## Finding the biaxial strain in the (100) plane that gives BiSbTe2S (Cm) a desired mean nearest-neighbour distance

Calculations with PBE+D3(BJ) in VASP 6.6.1 are used to determine the biaxial strain in the (100) plane at which BiSbTe2S (Cm) reaches a mean nearest-neighbour distance of 2.926 Å, allowing a deviation of 0.001 Å. Calculations are available only at -1.6, -0.8, 0, +0.8 and +1.6 %, so the answer can be given only in terms of these settings.

The first setting tried is 0 %, which gives 2.917 Å. The value obtained so far is too low, and since stretching a crystal usually moves its atoms apart, the next run was placed at +0.8 %, which gave 2.922 Å. A linear estimate based on the last two runs puts the target near +1.44 %. Since the closest setting available is +1.6 %, the run is made there, with a result of 2.926 Å. This falls within the tolerance around the target of 2.926 Å, so the search closes after three runs.